Which of the crystals of three elements meets a target minimum direct gap

Target: a minimum direct gap of 1.24 eV, within 0.07 eV. Candidates: 12 crystals of three elements. Method: PBE+D3(BJ) in VASP, one candidate per run. From earlier calculations, the candidates have the following formation energies:

```
candidate  structure  formation energy (eV/atom)
GeSbSe          Pnna                       -0.09
Hg3SeS2           C2                       -0.19
CuAsBr4         C2/m                       -0.49
AlInS3            Cm                       -0.85
ZrHf2S6        P-31m                       -1.68
ZrTiI8            P2                       -1.15
HfGeTe4       Cmc2_1                       -0.46
Pt3SnS8        P-3m1                       -0.49
WTeSe          P-6m2                       -0.28
CuPS2           Pnma                       -0.19
Ca4AsI5       I4/mmm                       -1.69
Sn2SeS3       Pmc2_1                       -0.48
```

Earlier results for crystals of three elements show that a higher formation energy mostly goes with a smaller minimum direct gap. This guides the choice.

1. Candidate one is Pt3SnS8, at 0.35 eV.
2. Below the target. Next is ZrTiI8, whose formation energy is lower at -1.15 eV/atom, giving 1.11 eV.
3. The value falls short of the target, which points to a lower formation energy. ZrHf2S6, with -1.68 eV/atom, gives 1.52 eV.

The search closes here. From the results and the rule used to pick candidates, the wanted formation energy lies between -1.68 eV/atom and -1.15 eV/atom, and none of the untried crystals has a value in that range. Closest so far: ZrTiI8, with 1.11 eV.